The target is an effective electron mass of 0.283 mₑ, within 0.020 mₑ. There are 9 crystals of four elements to choose from. Each is calculated in turn with PBEsol in SIESTA 5.4.2. The crystal structures were relaxed beforehand with another method, r2SCAN. The table below shows the band gap for each candidate. The values come from earlier calculations.

```
candidate     structure  band gap (eV)
HfSi3Ge2N8           Pm           2.59
ZrTiPb2O6        P4/mmm           2.18
Sr2ZrHfO6        P4/mmm           3.32
Sr2TaBiO6          Amm2           3.47
Si2GePbO8            C2           1.92
Zn3Cd3Te4Se2         Pm           0.42
Ba2TaBiO6           R-3           2.52
YSc2InN4           Cmmm           0.69
Sc6GaInN8            C2           0.77
```

Among crystals of four elements, a larger band gap mostly goes with a larger effective electron mass. This follows from earlier results and guides the search. The search begins with Sc6GaInN8. Its effective electron mass is 0.416 mₑ. Since the value is too high, we move to a smaller band gap. The candidate is Zn3Cd3Te4Se2 (0.42 eV), which gives 0.064 mₑ. The last two results, on a straight line, put the target near 0.64 eV in band gap. The nearest remaining candidate, YSc2InN4 (0.69 eV), gives 0.281 mₑ. The value fits the target within the tolerance. The search ends after three runs.